Matching a target defect formation energy within a set of oxygen interstitials

Among 16 oxygen interstitials, we look for a defect formation energy of -2.62 eV, give or take 0.40 eV. The candidates are calculated one after another using r2SCAN in VASP. Earlier work has given us the maximum shift of a host atom for all candidates, shown in the following table.

| candidate | crystal structure | defect | max. shift of a host atom (Å) |
|---|---|---|---|
| YbSi | Cmcm | O interstitial, cell of 33 atoms | 0.29 |
| ZnCr2O4 | I4_1/amd | O interstitial, cell of 29 atoms | 0.68 |
| Sn | diamond | O interstitial, cell of 33 atoms | 0.44 |
| ZrPdSn | half-Heusler | O interstitial, cell of 25 atoms | 0.43 |
| ZrO2 | rutile | O interstitial, cell of 25 atoms | 0.71 |
| Al4Cu | I4/mmm | O interstitial, cell of 26 atoms | 0.15 |
| KSnAs | P6_3mc | O interstitial, cell of 25 atoms | 0.33 |
| Ti3AlC | Pm-3m | O interstitial, cell of 41 atoms | 0.22 |
| GaIn3P4 | P-43m | O interstitial, cell of 33 atoms | 0.48 |
| SiGeO4 | P-42_1m | O interstitial, cell of 25 atoms | 0.70 |
| RuB2 | Pmmn | O interstitial, cell of 25 atoms | 0.37 |
| Ta4C3 | R3m | O interstitial, cell of 29 atoms | 0.07 |
| LiC6 | P6/mmm | O interstitial, cell of 43 atoms | 0.75 |
| RuTe2 | Pa-3 | O interstitial, cell of 25 atoms | 0.58 |
| Si3GeO8 | Cmmm | O interstitial, cell of 25 atoms | 0.68 |
| Ga3PO7 | R3m | O interstitial, cell of 34 atoms | 0.66 |

In earlier results for oxygen interstitials, maximum shift of a host atom and defect formation energy mostly rise together: a larger maximum shift of a host atom tends to mean a higher defect formation energy.

The first candidate is the O interstitial in Ti3AlC, with a defect formation energy of -4.38 eV.

We need to go up, so we try a larger maximum shift of a host atom: the O interstitial in KSnAs at 0.33 Å, which gives -2.69 eV.

That matches the target of -2.62 eV, so this is the crystal we were looking for, found after two runs.